The task was to find the pressure at which the density of La2LuAl3O9 (Cmmm) reached 7.262 g/cm³, within 0.010 g/cm³. This was answered with calculations using PET-OMat-S+D3(BJ) in UPET. The available settings were 0, 1.5, 3 and 6 GPa, and no runs were made at other values.

A first run was made at 6 GPa. It gave 7.367 g/cm³. So far the value had been too high. It is established that pressure raises the density, so 1.5 GPa was chosen for the next run, and it gave 7.219 g/cm³.

From the last two runs, a linear estimate placed the target near 2.8 GPa. We used the closest available setting, 3 GPa, and obtained 7.269 g/cm³. This was within the tolerance, and the search ended there.